Search among crystals that contain cadmium for a given minimum direct gap

Which of the 10 crystals that contain cadmium reaches a minimum direct gap of 0.50 eV, within 0.10 eV? To answer this, PW91 calculations in FLEUR are run for one candidate at a time. Relaxation of the crystal structures had been done beforehand with PBEsol.

Known in advance, the mean atomic mass of the candidates is shown below.

| candidate | structure | mean atomic mass (u) |
|---|---|---|
| ZnCdSeS | R3m | 72.21 |
| Cd2TeSe | P-4m2 | 107.85 |
| CdTiO3 | R-3 | 41.65 |
| Mg2ZnCdTe4 | Pm | 92.10 |
| CdSe | zinc blende | 95.69 |
| MgCdTe2 | R3m | 97.98 |
| Cd2HgTe3 | I-4m2 | 134.70 |
| Zn3Cd3Se5S | P3m1 | 80.02 |
| CsCdF3 | cubic perovskite | 60.46 |
| MgZnCdS3 | P3m1 | 49.71 |

In earlier results for crystals that contain cadmium, the minimum direct gap is mostly smaller where the mean atomic mass is higher. This is used to choose the next candidate. The first candidate is Cd2HgTe3, with a minimum direct gap of 0.18 eV. The value lies below the target, so the search turns to a lower mean atomic mass and takes Cd2TeSe, at 107.85 u. This gives 0.48 eV. Here the search stops, since this crystal meets the target within the tolerance.